## Matching a set density across crystals that contain tantalum

This entry searches 8 crystals that contain tantalum for a density of 9.69 g/cm³. A deviation of 0.20 g/cm³ is accepted. Each candidate is calculated in turn with PBE in VASP 6.6.1. The mean atomic mass of each candidate is already known. The table lists it.

```
candidate          mean atomic mass (u)
Ta2NbC3 (Immm)                    81.81
Ta2W4CN5 (P3m1)                   98.28
Ta2Mo4CN5 (P3m1)                  68.98
TaNbGaCo3 (P-6m2)                 86.73
Ta5VC2N4 (Cm)                     86.31
Ta3Mo (P4/mmm)                   159.70
TaBiS2 (R-3m)                    113.51
TaGaO4 (I4_1/amd)                 52.44
```

For crystals that contain tantalum, the mean atomic mass and the density tend to rise together. A higher mean atomic mass usually means a higher density. The search uses this pattern. Candidate one is TaGaO4. The calculated value is 7.66 g/cm³. The result falls short. Next comes Ta2NbC3, with a higher mean atomic mass of 81.81 u. The calculation gives 12.08 g/cm³. If the last two results are joined by a straight line, the target corresponds to a mean atomic mass of roughly 65.93 u. Among those not yet calculated, Ta2Mo4CN5 (68.98 u) is nearest, and the result is 10.95 g/cm³. No match was found. For the wanted crystal, the mean atomic mass should lie between 52.44 u and 68.98 u. This follows from the results so far and from the rule that guided the search. No candidate left untried falls between these values. The result nearest to this range was that of Ta2Mo4CN5, at 10.95 g/cm³.